Using PBEsol in VASP, we look for the strain along [0001] under uniaxial stress that brings the uniaxial stress of BaAlGeH (P3m1) to 0.69 GPa, within 0.09 GPa. The set of allowed settings is limited to -1.6, -0.8, +0.8 and +1.6 %.

We start at −0.8 %. This gives −0.43 GPa. At this point the value is too low. It is known that more stretching needs more tensile stress, so the search moves to +0.8 %. The result there is 0.42 GPa. A straight line through the last two runs reaches the target at about +1.31 %. The nearest available setting is +1.6 %, which gives 0.86 GPa. No available setting meets the tolerance. The neighbouring settings +0.8 % and +1.6 % give results on either side of 0.69 GPa, and of these +1.6 % comes closest with 0.86 GPa. Interpolating linearly between them, the target would be reached at about +1.29 %.

Here is an overview of all the runs, given in the same order as they were made.

| strain (%) | uniaxial stress (GPa) |
|---|---|
| −0.8 | −0.43 |
| 0.8 | 0.42 |
| 1.6 | 0.86 |